The formation energy of crystals that contain aluminium: locating a target value

Exercise: which of 11 crystals that contain aluminium has a formation energy of -0.191 eV/atom, within 0.010 eV/atom? The formation energy is calculated with AM05 in ABINIT, one candidate at a time. Each candidate's mean nearest-neighbour distance is known from earlier calculations and is shown in the table.

| candidate | mean nearest-neighbour distance (Å) |
|---|---|
| TaAl (WC type) | 2.84 |
| AlW (WC type) | 2.74 |
| TiAl (P4/mmm) | 2.80 |
| NbAl5 (P6_322) | 2.79 |
| TiAl (CsCl type) | 2.74 |
| Al5As2P3 (I-4m2) | 2.40 |
| TiAl (R-3m) | 2.85 |
| NbAl (WC type) | 2.85 |
| Al5Mo (P6_322) | 2.74 |
| TiAl (WC type) | 2.83 |
| Al3AsP2 (Imm2) | 2.39 |

To choose, we look at earlier results for crystals that contain aluminium. There, a higher formation energy mostly goes with a larger mean nearest-neighbour distance.

We start with TiAl (WC type). The result is -0.256 eV/atom. We are too low. A crystal with a larger mean nearest-neighbour distance should help. TiAl (R-3m) has 2.85 Å and gives -0.189 eV/atom. This crystal is the one we were looking for.